Our question concerns YSc2N3 (Immm): what pressure brings its mean nearest-neighbour distance to 2.240 Å, give or take 0.001 Å? To find out, we run rev-vdW-DF2 calculations in CP2K. Only 0, 2, 4, 6 and 8 GPa are available as settings for the runs, and any answer must be chosen from among them.

Our first run is at 0 GPa, and it comes out at 2.269 Å.

Since the value is too high and pressure usually brings the atoms closer together, there is no need to test settings on the other side. The next run, at 2 GPa, produces 2.261 Å.

If we draw a straight line through the two most recent results, it meets the target near 7.2 GPa. We therefore run at 8 GPa, the closest setting we can use, and get 2.240 Å.

The result is within the accepted tolerance, so we can stop.